At which share of Hf replaced by Zr does Hf3Sn3N8 (R-3m) have a lattice parameter a of 6.411 Å, to within 0.002 Å? We address this with PBEsol calculations in VASP. The set of possible settings was limited to 0, 33.3, 66.7 and 100 %.

A first calculation at 100 % returns 6.443 Å. Since the first setting lies at one end of the range, a result that is too high leaves only one side open. The search moves to 33.3 %. This run gives 6.410 Å. The tolerance is met, and the search stops after two runs.